To find a crystal among 15 crystals of four elements with an effective hole mass of 0.30 mₑ (within 0.02 mₑ), I calculated candidates one at a time using PBEsol+D3 in SIESTA 5.4.2. Before these runs, all structures were relaxed with PBE.

For each candidate, the band gap is available from earlier calculations:

\begin{tabular}{lrr}
\hline
candidate & structure & band gap (eV) \\
\hline
AlGa2AsP2 & P3m1 & 1.1 \\
Al2Ga2P3N & Cm & 0.9 \\
Mg2GeSnN4 & Pc & 1.7 \\
Be3Cd3Se5S & P3m1 & 1.0 \\
ZnCdTeSe & Pm & 0.6 \\
MgZn3Cd2O6 & C222 & 0.6 \\
Al2B4P5N & Cm & 0.9 \\
Al2In4As5P & P1 & 0.4 \\
AlB5P5N & P31m & 0.4 \\
Lu3CuTe2S3 & P-62m & 1.4 \\
Zn4SiGeO8 & I-4 & 2.2 \\
Al4B2P5N & P1 & 1.0 \\
Al3Ga2As2P3 & R3m & 1.2 \\
AlIn2As2P & P3m1 & 0.4 \\
Al5InAs5P & Cm & 1.4 \\
\hline
\end{tabular}

For crystals of four elements, earlier results suggest that a larger band gap usually comes with a larger effective hole mass, so the choice follows that trend.

I began with Be3Cd3Se5S and got an effective hole mass of 0.40 mₑ. To bring the value down, Al2Ga2P3N is next, as its band gap is smaller (0.9 eV). The result is 0.30 mₑ. This one is within tolerance: Al2Ga2P3N at 0.30 mₑ. That makes two runs in all.